The aim was to find the biaxial strain in the (0001) plane at which the band gap of Sc2GaInO6 (P-3m1) reached 2.080 eV, within 0.030 eV. This was done with PBE calculations in FLEUR. Before these calculations, the structures had been relaxed using PBEsol. Runs were possible at -2, -1, 0, +1 and +2 % and at no intermediate or further settings.

Starting at +2 %, the first result was 1.917 eV. Since the first run was at the limit of the range and gave too low a value, every remaining candidate lay on one side of it. The following run used 0 % and returned 2.223 eV. A linear estimate from the last two runs put the target at about +0.9 %, so the next run was made at the nearest available setting, +1 %. It gave 2.067 eV. The search was therefore finished, having reached 2.080 eV within the tolerance.